The hunt for a set elastic constant C12 among crystals that contain oxygen

Among 11 crystals that contain oxygen, the aim is one with an elastic constant C12 of 121.1 GPa, give or take 2.0 GPa. The elastic constant C12 is calculated with PBE+U in SIESTA 5.4.2 for one candidate after another.

As a starting point, here is the volume per atom of each candidate from earlier calculations.

```
candidate         structure  volume per atom (Å³)
HfTiPb2O6             Fm-3m                 13.59
Cu2O                  Pn-3m                 13.61
NiO                    R-3m                  9.48
CdO               rock salt                 13.62
SrHfO3     cubic perovskite                 14.24
SrTiO3     cubic perovskite                 12.48
SnO2                 P3_221                 17.79
CuPb2BrO2              R-3m                 23.19
MgTiO3     cubic perovskite                 11.52
TiSiO4                F-43m                 21.35
CdCO3                  R-3c                 11.93
```

For crystals that contain oxygen, earlier calculations suggest that the elastic constant C12 is mostly lower when the volume per atom is larger. The choice of candidates follows that trend. Starting with CdO, the calculation gives 100.9 GPa. To bring the value up, a crystal with a smaller volume per atom is chosen: MgTiO3, at 11.52 Å³. It gives 96.5 GPa. That result for MgTiO3 does not fit the rule of thumb, showing that more than volume per atom is at play. More candidates remain to be tried. Since the value is below the target, NiO follows, its volume per atom of 9.48 Å³ being smaller. It returns 122.3 GPa. That matches the target of 121.1 GPa, so this crystal is the one sought.